At what biaxial strain in the (0001) plane does the density of CrNi3 (R-3m) come to 8.759 g/cm³, within 0.020 g/cm³? Calculations with MEAM in LAMMPS answer this. Values exist only at -3.6, -2.4, -1.2 and 0 %, with no intermediate settings.

At -3.6 % the result is 8.921 g/cm³. With the current value too high, the search moves to -2.4 %, because stretching a crystal usually lowers its density. This setting gives 8.754 g/cm³. This meets the target within the tolerance and concludes the search.